Matching the volume per atom of Cs2ClF (R-3m) to a target through the biaxial strain in the (0001) plane

Question: which biaxial strain in the (0001) plane gives Cs2ClF (R-3m) a volume per atom of 35.987 Å³, to within 0.060 Å³? Runs with SevenNet at the SevenNet-0 level settle it. The possible settings are -1.2, 0, +1.2 and +2.4 %, and no others.

The run at 0 % comes first and gives 35.553 Å³.
The value so far is too low. Since stretching a crystal usually gives it more volume, the next setting is +1.2 %, which gives 35.979 Å³.
The target, 35.987 Å³, is met within tolerance, and the search ends.